We sought, among 11 films that contain silicon, one with an electron affinity of 4.39 eV, within 0.05 eV. The electron affinity was calculated for one candidate at a time, using PBE in Quantum ESPRESSO 7.5.

Values of the band gap from earlier calculations are available for all candidates and are collected in the table below.

\begin{tabular}{lrrr}
\hline
candidate & crystal structure & film & band gap (eV) \\
\hline
Si2GeC(100) & Pmn2\_1 & 6.9 Å & 0.4 \\
SiGe(110) & zinc blende & 21.8 Å, H-capped & 0.8 \\
HfTi2Si3C6(010) & Cm & 9.7 Å & 0.7 \\
SiO2(100) & P4\_2/mnm & 6.4 Å & 4.6 \\
MgSiO3(001) & Pnma & 4.8 Å & 3.3 \\
Si7Ge(010) & Cmm2 & 19.0 Å, H-capped & 0.5 \\
Si5C(11-20) & P3m1 & 3.6 Å & 0.6 \\
SiGe5(100) & I-4m2 & 8.1 Å, H-capped & 1.0 \\
Si2Ge(001) & C2/m & 3.8 Å, H-capped & 1.9 \\
Si2SeC2O7(010) & – & 8 Å, Se at the surface & 2.3 \\
Si3Sn(11-20) & R3m & 8.1 Å, H-capped & 1.2 \\
\hline
\end{tabular}

Earlier results for films that contain silicon show that those with a larger band gap mostly have a smaller electron affinity, and this trend guided the choice of candidates.

1. The first candidate, HfTi2Si3C6(010), gives an electron affinity of 3.64 eV.
2. Next, Si2GeC(100) was chosen for its smaller band gap of 0.4 eV, since the previous value was too low. It yields 4.44 eV.

This value for Si2GeC(100), 4.44 eV, meets the target, completing the search.